I want to find which of 11 crystals of space group I-4 that contain selenium has a mean nearest-neighbour distance of 2.461 Å, within 0.004 Å. I calculate the mean nearest-neighbour distance for one candidate at a time with SevenNet-0 in SevenNet 0.13.0.

I list the known mean atomic mass of every candidate here:

| candidate | mean atomic mass (u) |
|---|---|
| Cu2ZnSnSe4 | 78 |
| CuAgHgSnSe4 | 101 |
| Al2CdSe4 | 69 |
| TiHg2Se4 | 109 |
| GaInAg2Se4 | 90 |
| Ga2CuAgSe4 | 78 |
| Hg2GeSe4 | 113 |
| ZnAl2Se4 | 62 |
| MgGa2Se4 | 69 |
| TlCu2BSe4 | 82 |
| Ga4Ge2SeS | 67 |

I go by a trend among crystals of space group I-4 that contain selenium: a higher mean atomic mass usually comes with a larger mean nearest-neighbour distance.

Candidate 1 is ZnAl2Se4. Result: 2.434 Å. Below target. Next candidate: Al2CdSe4, mean atomic mass 69 u, which is higher. It gives 2.460 Å. That matches 2.461 Å within tolerance, so I have my crystal.